An entropy at 298 K of 20.0 J/(K·mol of atoms), within 0.1 J/(K·mol of atoms), was sought for BeSe (zinc blende) by varying the pressure. All runs were performed with PBEsol in VASP. Results can be obtained at 0, 4, 8 and 12 GPa, and at no other settings.

The search was begun at 0 GPa, where 21.7 J/(K·mol of atoms) was obtained. Since the first run, at the outermost setting, gave too high a value, only one direction was left open. Accordingly, 8 GPa was examined next, and 20.4 J/(K·mol of atoms) was obtained. According to a straight line through the two latest results, the target lies at about 10.5 GPa. At 12 GPa, the nearest possible setting, 20.0 J/(K·mol of atoms) was obtained. The target of 20.0 J/(K·mol of atoms) was thus met within the tolerance, and no further runs were made.